Using VASP with PBEsol, we calculate the heat capacity at 300 K of 14 crystals of three elements, one at a time, looking for a value of 24.33 J/(K·mol of atoms) within 0.30 J/(K·mol of atoms). Earlier calculations give the volume per atom of each candidate, as listed in the table below.

```
candidate     structure  volume per atom (Å³)
InBAs2              R3m                 20.41
LuAuSn     half-Heusler                 23.50
Sc4Sb3P           Pm-3m                 23.00
Ga4PN3            P-43m                 13.33
SrAs2O6           P-31m                 12.57
Na2CdPb           F-43m                 24.83
AlMoB              Cmcm                 11.48
RbKCl2           P4/mmm                 32.94
TiPdSi             Pnma                 14.45
ZrCoAs     half-Heusler                 16.00
Si3SnO8            Pmmm                  8.98
In4AsN3           P-43m                 18.21
LiGaS2            I-42d                 19.70
Al2BP3             Imm2                 17.17
```

Earlier results for crystals of three elements show that those with a larger volume per atom mostly have a higher heat capacity at 300 K, and we use this to guide the choice.

The first candidate is Ga4PN3, whose heat capacity at 300 K comes out at 19.51 J/(K·mol of atoms).

The value lies below the target, and the next choice is therefore Na2CdPb, with a larger volume per atom of 24.83 Å³. Its result is 25.86 J/(K·mol of atoms).

A straight line through the last two results puts the target at a volume per atom of about 22.06 Å³. Of the remaining candidates, Sc4Sb3P comes nearest (23.00 Å³), and it gives 24.02 J/(K·mol of atoms).

A linear estimate from the last two results suggests a volume per atom of about 23.31 Å³. Among those left, LuAuSn is nearest, with 23.50 Å³. Its result is 24.75 J/(K·mol of atoms).

Over four runs, no crystal matched. Taking the results and the search rule together, the volume per atom of the crystal sought ought to lie between 23.00 Å³ and 23.50 Å³. No candidate left untried has a value in that range, so the search ends here. The best result was 24.02 J/(K·mol of atoms), for Sc4Sb3P.